## Search among crystals of space group P6_3/mmc for a given mean nearest-neighbour distance

Sought among 12 crystals of space group P6_3/mmc: a mean nearest-neighbour distance of 2.623 Å, within 0.050 Å. Candidates are calculated one at a time with PET-OMat-S in UPET 0.3.1.

Already known mean atomic mass per candidate:

| candidate | mean atomic mass (u) |
|---|---|
| WMoN2 | 76.95 |
| AlAgO2 | 41.71 |
| ScBC | 22.59 |
| LiO | 11.47 |
| Zr3Al3C5 | 37.70 |
| CaZrTe3 | 102.82 |
| VBe2 | 22.99 |
| V3AlC2 | 33.97 |
| LuAlO3 | 49.99 |
| Na3Bi | 69.49 |
| Na2S | 26.01 |
| Co2Sn | 78.86 |

The search is guided by earlier results for crystals of space group P6_3/mmc: where the mean atomic mass is higher, the mean nearest-neighbour distance is mostly larger as well.

The first candidate, AlAgO2, gives 1.985 Å.

Below the target, so a higher mean atomic mass is tried next. Co2Sn, at 78.86 u, gives 2.521 Å.

Since the result falls short, the next pick has a higher mean atomic mass: CaZrTe3 at 102.82 u, yielding 3.079 Å.

The results and the search rule point to a mean atomic mass between 78.86 u and 102.82 u. No untried candidate falls inside that range, so the search stops here. The closest was Co2Sn, at 2.521 Å.